Adjusting pressure to obtain a given density for Al10WMo (P312)

The question taken up next concerns Al10WMo (P312): which pressure gives it a density of 5.01 g/cm³, to within 0.03 g/cm³? It is settled by calculations with RPBE+SOC in the unnamed code. Calculations are available at 0, 4, 8 and 16 GPa and at no other settings.

At 0 GPa, the starting point, the result is 4.83 g/cm³. The value so far is too low. Since pressure raises the density, the next setting is 4 GPa, which gives 4.99 g/cm³. This lies within the tolerance of the target, and the search ends after two runs.